We want the biaxial strain in the (001) plane at which the strain normal to the plane of Cs2IBr (Heusler) comes to 0.491 %, give or take 0.090 %. Calculations with PBEsol in VASP should tell us. Keep in mind that the calculations can only be done at -1.6, -0.8, +0.8 and +1.6 %.

Our first run is at +0.8 %. It comes out at −0.423 %.

So far the result is too low. We know that a crystal that is stretched in a plane usually gets thinner across it, so that points to −0.8 % as the next setting. It gives 0.461 %. The search ends here, since this is within the tolerance. Total: two runs.